We want the biaxial strain in the plane normal to [001] at which HgI2 (2H-MoS2 type) has a pressure of 0.53 GPa, to within 0.07 GPa. The runs use r2SCAN+rVV10 in the unnamed code. The available settings are -1.14, -0.82, +3.37 and +3.47 %. There are no runs at any other setting.

The first run is at −0.82 % and gives 0.41 GPa. The value so far is too low. Since stretching a crystal lowers the pressure in it, the next setting to try is −1.14 %, on the side that this points to. It gives 0.58 GPa. That is close enough to 0.53 GPa, within the tolerance, so the search ends after two runs.